We calculate the density of Cs3Rb3Br2O2 (Fmmm) with PBE in VASP 6.6.1 at several values of the biaxial strain in the (001) plane, and stop when it reaches 3.640 g/cm³ within 0.010 g/cm³. We restrict the search to -1.5, 0, +1.5 and +3 %, since the setup allows runs at these settings only.

The first run, at 0 %, gives 3.721 g/cm³. The last run leaves the value too high. It is known that stretching a crystal usually lowers its density. Accordingly, the next run takes +3 %, giving 3.550 g/cm³. The last two runs define a straight line that meets the target at roughly +1.4 %. We take +1.5 %, the nearest available setting, and obtain 3.635 g/cm³. This is within the tolerance, so the search ends.